The aim is to find the pressure that brings the band gap of Li4BrCl3 (R-3m) to 5.554 eV, within 0.020 eV. Each run is a PBE calculation in VASP 6.6.1. For reference, the available settings are 0, 2, 4 and 8 GPa, and no others.

At 0 GPa, the first calculation yields 5.074 eV. Since the first run already used the outermost setting and fell short, only one side of the range is left to try. With 4 GPa, the value comes out at 5.484 eV. Continuing in the same direction, the next run is at 8 GPa, with a result of 5.541 eV. That is close enough to the target of 5.554 eV, and the search stops here.

Below, the runs described in this text are set out in the order they were done.

```
pressure (GPa)	band gap (eV)
0	5.074
4	5.484
8	5.541
```